Selecting among crystals of four elements by formation energy

Which of 12 crystals of four elements has a formation energy of −1.0900 eV/atom, within 0.0800 eV/atom? Calculations in VASP 6.6.1 with PBEsol answer this, one candidate after another. The mean nearest-neighbour distance of every candidate is known from earlier calculations. It is shown below.

| candidate | structure | mean nearest-neighbour distance (Å) |
|---|---|---|
| Mg2BeCdS4 | Cm | 2.28 |
| LaAlAu2O4 | C2/m | 1.99 |
| Sn2Sb2Te4Se | Cm | 2.92 |
| Pr2TaSbTe2 | P-4m2 | 3.04 |
| TiAl8Cu2Rh | P422 | 2.52 |
| ZrNbSn2O6 | R3m | 2.08 |
| Zr2HfTiO8 | P-4m2 | 2.03 |
| Fe3Co3Ni4Pd2 | Cm | 2.48 |
| Cs2Cd2I3Br3 | R-3m | 3.07 |
| MgZnCd2O4 | Pm | 2.02 |
| MgAg2SiS4 | P1 | 2.26 |
| AlTlSeS | R3m | 2.67 |

Earlier results for crystals of four elements help here. In them, mean nearest-neighbour distance and formation energy mostly increase together. The choice of candidate follows from this.

The first crystal tried is ZrNbSn2O6. The result is −2.2641 eV/atom. The value is too low. We therefore choose a crystal with a larger mean nearest-neighbour distance. That crystal is TiAl8Cu2Rh, with 2.52 Å. It gives −0.2373 eV/atom. Drawing a straight line through the two latest results gives a mean nearest-neighbour distance of about 2.33 Å. The nearest candidate left is Mg2BeCdS4, with a mean nearest-neighbour distance of 2.28 Å. Its result is −1.0721 eV/atom. This crystal meets the target within the tolerance. No further candidates are needed.